### Searching films that contain selenium for a wanted ionisation energy

In this exercise, the ionisation energy of 12 films that contain selenium is calculated one at a time with LDA in CP2K until one comes within 0.06 eV of 5.70 eV. Structures were not relaxed with the method used here but earlier, with PBE.

Known from earlier calculations, the band gap of each candidate is given in the following table.

```json
[
  {"candidate": "MgZnSeS(11-20)", "crystal structure": "P3m1", "film": "6.0 Å", "band gap (eV)": 2.5},
  {"candidate": "Y2SeO2(11-20)", "crystal structure": "P-3m1", "film": "7.7 Å", "band gap (eV)": 1.9},
  {"candidate": "Cd3TeSe2(11-20)", "crystal structure": "P3m1", "film": "6.7 Å", "band gap (eV)": 1.4},
  {"candidate": "Zn5Te2Se2S(11-20)", "crystal structure": "R3m", "film": "8.3 Å", "band gap (eV)": 1.7},
  {"candidate": "ZnCdSe2(11-20)", "crystal structure": "R3m", "film": "16.8 Å", "band gap (eV)": 1.0},
  {"candidate": "KSbSe2(001)", "crystal structure": "P2/c", "film": "18.8 Å", "band gap (eV)": 1.0},
  {"candidate": "Cs2Rb2Se3S3(010)", "crystal structure": "Cm", "film": "15.9 Å", "band gap (eV)": 0.8},
  {"candidate": "Cd3TeSeS(010)", "crystal structure": "Cm", "film": "8.8 Å", "band gap (eV)": 1.4},
  {"candidate": "MgCdSe2(11-20)", "crystal structure": "P3m1", "film": "8.6 Å", "band gap (eV)": 1.9},
  {"candidate": "In2SeS(100)", "crystal structure": "Pmn2_1", "film": "6.1 Å", "band gap (eV)": 0.6},
  {"candidate": "ZnCd2SeS2(11-20)", "crystal structure": "P3m1", "film": "6.2 Å", "band gap (eV)": 1.7},
  {"candidate": "Zn4TeSeS2(010)", "crystal structure": "Cm", "film": "8.1 Å", "band gap (eV)": 1.9}
]
```

Among films that contain selenium, earlier results show that a larger band gap mostly goes with a higher ionisation energy. We use this to choose the next candidate.

1. The search begins with Cd3TeSeS(010), whose ionisation energy is 5.80 eV.
2. Too high. A smaller band gap is needed, so ZnCdSe2(11-20) (1.0 eV) is next, giving 5.72 eV.

This crystal matches the target of 5.70 eV within the tolerance, so it is the one we were looking for.